# Search among crystals of three elements by effective electron mass

Which of 13 crystals of three elements has an effective electron mass of 0.53 mₑ, within 0.01 mₑ? The effective electron mass is calculated for one candidate at a time with LDA in CP2K. From earlier calculations, the band gap of every candidate is already known, as listed below.

```
candidate  structure  band gap (eV)
CaSO4           Cmcm           6.05
Al4AsP3         P3m1           1.60
Ga3AlAs4        P3m1           0.61
Al2GaN3         Immm           2.54
Sc4InN5         Immm           0.46
Si2SnC3        I-4m2           1.16
MgGeO3          Pnma           3.30
Al3Ga4As7        R3m           0.87
AlGa2Sb3        P3m1           0.36
Ge5SnN8           Pm           2.15
AlGa5As6        P31m           0.59
InBN2         Pmn2_1           1.19
Al5BiSb4         R3m           1.03
```

Guiding the choice is a trend seen in earlier results for crystals of three elements: a larger band gap mostly goes with a larger effective electron mass.

A first calculation, for Al2GaN3, yields an effective electron mass of 0.38 mₑ.

For MgGeO3, chosen for its larger band gap of 3.30 eV after a result that was too low, the calculation gives 0.38 mₑ.

The next candidate, CaSO4, has a larger band gap (6.05 eV), as the last result was too low. It gives 0.53 mₑ.

Since the result falls within the tolerance of the target, this crystal is the answer and the search ends.